Here we search for the biaxial strain in the (110) plane that gives Li2S (antifluorite) a minimum direct gap of 5.812 eV, to within 0.020 eV. The calculations are done with PBE0@PBE, using GPAW 26.7.0. The atomic positions and cell shapes come from an earlier relaxation with PBE. To answer this, we work with a short list of settings: 0, +1.2, +2.4 and +3.6 %. No other settings can be used for the runs.

We begin at 0 %. This first run gives 5.957 eV. With +1.2 %, the next run gives 5.810 eV. We chose this setting because the first run, made at one end of the range, gave a value that was too high, which leaves only the settings on one side. That result lies within the tolerance, and we can stop here. The search took two runs.